This entry follows a search among 9 crystals that contain gallium for a band gap of 0.745 eV, to within 0.030 eV. Each candidate was calculated in turn with PBEsol in Quantum ESPRESSO. For reference, here is the formation energy of every candidate, taken from previous calculations.

```
candidate,formation energy (eV/atom)
Sc4AlGa3N8 (Cm),-1.25
Al2Ga6As7N (P3m1),-0.26
YAl4GaN6 (Cm),-1.25
AlGaBP3 (Imm2),-0.27
ZrGa2Cu (P4/nmm),-0.40
Sc2AlGaS6 (Cm),-1.35
GaPt7 (Fm-3m),-0.22
GaAlSb2 (P2/m),0.00
GaB3P4 (P-43m),-0.22
```

The choice is guided by earlier results for crystals that contain gallium. In these, crystals with a higher formation energy mostly have a smaller band gap.

First in line is GaPt7. Its band gap is 0.000 eV. Too low, so we looked for a lower formation energy. The choice is ZrGa2Cu, whose formation energy is −0.40 eV/atom, and the result is 0.000 eV. Below the target, so the search turns to a lower formation energy. For Sc4AlGa3N8, with a formation energy of −1.25 eV/atom, the result is 0.726 eV. This crystal is the one we were looking for, so the search stops here.